## Finding a target minimum direct gap among crystals that contain zinc

Goal: pick, from 12 crystals that contain zinc, a crystal with a minimum direct gap of 1.532 eV within 0.080 eV. The minimum direct gap comes from PBE runs in Quantum ESPRESSO, one candidate at a time.

For each candidate, the formation energy is known from earlier calculations and appears in the following table.

| candidate | structure | formation energy (eV/atom) |
|---|---|---|
| Zn3PbS4 | R3m | -0.654 |
| La2Ti3ZnO10 | I-4m2 | -3.004 |
| MgZn5O6 | P3m1 | -1.620 |
| Zn2CdO3 | I-4m2 | -1.249 |
| Zn3CdO4 | Cm | -1.280 |
| Mg4Zn3O7 | R3m | -2.083 |
| Zn3TeSeS | P3m1 | -0.608 |
| Zn2CdS3 | I-4m2 | -0.743 |
| ZnGeSn2O4 | Cm | -1.162 |
| Mg2ZnCdO4 | Pm | -1.886 |
| Zn2Hg2SeS3 | P3m1 | -0.417 |
| Zn5CdO6 | P-4m2 | -1.328 |

Earlier results show a trend within crystals that contain zinc. A higher formation energy mostly comes with a smaller minimum direct gap, which points to the next candidate.

First, ZnGeSn2O4 yields 1.828 eV. Above target. Next comes Zn2CdS3, with a higher formation energy (-0.743 eV/atom), and the result is 1.532 eV. That value meets the target, which identifies this crystal and ends the search.